Which of 15 crystals that contain nitrogen has a Young's modulus of 449 GPa, within 10 GPa? I calculate the Young's modulus one candidate at a time with MACE-MPA-0 in MACE 0.3.16.

The table below lists the volume per atom of every candidate, taken from earlier calculations.

| candidate | volume per atom (Å³) |
|---|---|
| Zr6CN5 (C2/m) | 12.35 |
| Ta2NbN3 (P-6) | 11.35 |
| NbCrMo2N4 (P-3m1) | 9.88 |
| Zr2NbCN2 (Pm) | 12.87 |
| Ca6SiBiN2 (Fm-3m) | 23.73 |
| Nb4MoC2N3 (P-6m2) | 10.95 |
| TiRuWN3 (Pm) | 10.12 |
| Hf2Nb3C2N3 (Imm2) | 11.44 |
| ZrSiN2 (P4/mmm) | 11.26 |
| Al3InAs2N2 (P3m1) | 17.58 |
| YGaN2 (Cm) | 14.77 |
| HfSi3Ge2N8 (Pm) | 12.16 |
| Hf2GeN4 (P2_1/m) | 14.75 |
| RbTaCuN2 (P-4m2) | 18.01 |
| HfCrAlN3 (I4mm) | 9.91 |

Guide for the choice: in earlier results for crystals that contain nitrogen, crystals with a larger volume per atom have mostly had a lower Young's modulus. Starting with ZrSiN2, I obtain 137 GPa. Below the target, so the next candidate should have a smaller volume per atom. NbCrMo2N4, at 9.88 Å³, gives 448 GPa. This is the crystal I was looking for, so the search ends here.